Among 14 crystals of space group P-42m, we look for one whose elastic constant C13 comes to 40.55 GPa, allowing 4.00 GPa either way. We calculate the elastic constant C13 with PBEsol in VASP, one crystal at a time. The following table gives one value per candidate: its formation energy, as found in earlier calculations.

| candidate | formation energy (eV/atom) |
|---|---|
| ZnIn2S4 | -0.638 |
| ScAl2GaN4 | -1.260 |
| CaAl2Te4 | -0.618 |
| Al4SbAsP2 | -0.372 |
| Ga4SbAs2P | -0.250 |
| Al4Bi2SbAs | -0.049 |
| In4SbAsP2 | -0.133 |
| YAl2GaN4 | -1.128 |
| Ga4SbAsP2 | -0.258 |
| YScAl2N4 | -1.402 |
| AlGa2InP4 | -0.379 |
| Al4AsPN2 | -0.680 |
| AlGaB2As4 | -0.001 |
| YAl2InN4 | -1.019 |

Earlier results for crystals of space group P-42m show that those with a higher formation energy mostly have a lower elastic constant C13. We can use this to guide our choice among the candidates. The first candidate is Al4AsPN2. Its elastic constant C13 comes out as 99.48 GPa. The result is above the target. Moving to a higher formation energy leads to In4SbAsP2, whose formation energy is -0.133 eV/atom. The calculation gives 44.39 GPa. This falls within the tolerance, so the search is complete after two runs, and this crystal is our answer.